We search for the pressure that gives ScNbO4 (P-4m2) a lattice parameter a of 3.48 Å within 0.01 Å. The lattice parameter a is calculated with PBEsol in VASP. Only the settings 0, 5, 10 and 20 GPa are available for calculation.

At 20 GPa, the first run yields 3.41 Å.

The search has so far given a value that is too low. We used the fact that pressure usually shortens the lattice parameters to choose the next setting. That setting is 10 GPa. The result is 3.44 Å.

From a straight line through the last two results, the target lies at about -3.3 GPa. The next run is at 0 GPa and gives 3.48 Å.

This is within the tolerance. The search is complete.